## Finding the pressure that gives LiZnP (half-Heusler) the wanted density

Target for LiZnP (half-Heusler): a density of 4.143 g/cm³, within 0.030 g/cm³. I change the pressure and calculate each setting with PBEsol in VASP. I can only run the calculations at 0, 4, 8 and 12 GPa.

First setting tried: 0 GPa. Result: 3.756 g/cm³. Result is too low. From physics, pressure raises the density. Next I ran 4 GPa, and it gave 3.952 g/cm³. A straight line through the last two runs reaches the target at about 7.9 GPa. The nearest setting available is 8 GPa, which gives 4.122 g/cm³. Good enough: the result is within tolerance, and I made three runs in total.